Finding the biaxial strain in the (001) plane at which TaWMo2P4 (Pmm2) has the required strain normal to the plane

For TaWMo2P4 (Pmm2), the biaxial strain in the (001) plane that gives a strain normal to the plane of −1.2 %, within 0.1 %, is sought here with r2SCAN in GPAW. Calculations can be carried out only at the following settings: -1.6, -0.8, +0.8 and +1.6 %.

The search starts at +0.8 %, which gives −0.6 %. Physically, a crystal that is stretched in a plane usually gets thinner across it. The value so far being too high, the next run uses +1.6 % and produces −1.2 %. Here the result falls within the tolerance, which concludes the search.